**Adjusting the pressure to obtain a chosen density for In3Ni2 (P-3m1)**

This part of the report searches for the pressure that gives In3Ni2 (P-3m1) a density of 9.5 g/cm³, within 0.1 g/cm³, based on calculations with PBEsol in GPAW 26.7.0. Only the settings 0, 4, 8 and 16 GPa were available for the runs.

The search begins at 16 GPa, where the result is 9.9 g/cm³. Physics gives a clear hint here: pressure raises the density. With the value too high, the next setting to try was 4 GPa, and it produced 9.2 g/cm³. Drawing a straight line through the last two results, the target would be reached at about 9.1 GPa. The closest setting available is 8 GPa, and it gives 9.5 g/cm³. That is within the tolerance, so this run concluded the search.